You want to know which of 10 crystals of space group C2/c comes to a density of states near the Fermi level of 0.35 states/eV per atom, give or take 0.03 states/eV per atom. I work through them one at a time with PBEsol in FLEUR MaX-R8.1. Each candidate's mean atomic mass, already known beforehand, is in the table below.

| candidate | mean atomic mass (u) |
|---|---|
| Rb3Bi2 | 134.87 |
| CoIr2 | 147.79 |
| AgS | 69.97 |
| AuPt3 | 195.55 |
| VNiPt | 101.57 |
| NiPd3 | 94.49 |
| In2CuSn2 | 106.12 |
| AuSn2Sb2 | 135.58 |
| HfSiGe | 93.07 |
| TiSiGe | 49.53 |

The choice follows a trend from earlier results for crystals of space group C2/c: a higher mean atomic mass mostly comes with a higher density of states near the Fermi level. For AuSn2Sb2, the first candidate, the density of states near the Fermi level comes out at 0.41 states/eV per atom. That is too high, so I take a crystal with a lower mean atomic mass next: In2CuSn2, whose mean atomic mass is 106.12 u. It gives 0.40 states/eV per atom. The value is too high. Next is NiPd3, with a lower mean atomic mass of 94.49 u, and it gives 1.62 states/eV per atom. NiPd3 goes the wrong way, contrary to the rule of thumb. The mean atomic mass alone does not decide the result. Since the result lies above the target, I pick TiSiGe, whose mean atomic mass is lower at 49.53 u. It gives 0.36 states/eV per atom. This meets the target 0.35 states/eV per atom within the tolerance, and the search ends with this crystal.